Our question concerns SiO2 (Fd-3m): what strain along [111] under uniaxial stress brings its maximum zone-centre phonon frequency without LO shift to 1220.0 cm⁻¹, give or take 2.0 cm⁻¹? To find out, we run PET-OMAD-S+D3(BJ) calculations in UPET 0.3.1. The calculations in this exercise can only be run at the following settings: -2.4, -1.2, 0, +1.2 and +2.4 %.

At +1.2 %, where we start, the calculation gives 1180.6 cm⁻¹. The result falls short of the target. To find out which way to move, we need a second run, at +2.4 %, and this one gives 1176.5 cm⁻¹.

This step took us the wrong way. On the other side, at 0 %, the calculation gives 1187.2 cm⁻¹. That moved us towards the target without reaching it, so the next run is further on, at -2.4 %. It gives 1221.2 cm⁻¹. This lies within the tolerance of the target, so the search ends here.